## Searching crystals that contain lead for a target mean nearest-neighbour distance

Goal: find among 14 crystals that contain lead one with a mean nearest-neighbour distance of 2.21 Å within 0.05 Å. Candidates are calculated one after another using PBE+D3 in CP2K 2026.2.

The table lists the mean atomic mass of all candidates, known beforehand.

```
candidate,mean atomic mass (u)
PbO (Pbcm),111.6
Cs2Pb2IBr2Cl3 (Fmmm),107.3
SnPbCl6 (R3),67.3
CsPbI3 (cubic perovskite),144.2
Sn2Pb (P2),148.2
Si3Pb3N8 (R3),58.4
CdPbTe2 (P3m1),143.7
GePbCS (P3m1),81.0
Ca3PbO (Pm-3m),68.7
LaPb3 (Cu3Au type),190.1
SiPbP2 (P3m1),74.3
RbPbI2Br (P4/mmm),125.3
ZnPbAsP (P3m1),94.6
SnPb3O8 (Immm),72.4
```

Among crystals that contain lead, a higher mean atomic mass mostly goes with a larger mean nearest-neighbour distance. This is known from earlier results. The search uses it to pick candidates.

First: ZnPbAsP. Result: 2.51 Å.

The value is too high, so the search moves to a lower mean atomic mass. SnPb3O8 has 72.4 u, and its result is 2.15 Å.

By a straight line through the last two points, the target lies at a mean atomic mass of about 76.1 u. The next pick is SiPbP2 (74.3 u), which gives 2.36 Å.

End of search. The mean atomic mass of the wanted crystal should be between 72.4 u and 74.3 u. That estimate rests on the results and on the search rule. No untried candidate falls in this range. The closest result came from SnPb3O8: 2.15 Å. Total: three runs.